The goal is to find the pressure that brings the mean nearest-neighbour distance of SiC (Pmma) to 1.7304 Å, with a tolerance of 0.0010 Å. Each run is an r2SCAN+D4 calculation in VASP 6.6.1. You can only run the calculation at the following settings: 0, 2, 4 and 8 GPa.

We start at 0 GPa and get 1.7571 Å. So far the value is too high. Since pressure usually brings the atoms closer together, the next run uses 2 GPa, which gives 1.7523 Å. We are closer now, but still short of the target. Going further to 4 GPa gives 1.7476 Å. The last step went the right way but not far enough, so we go on to 8 GPa. It gives 1.7308 Å. This is within the tolerance, so the search ends here.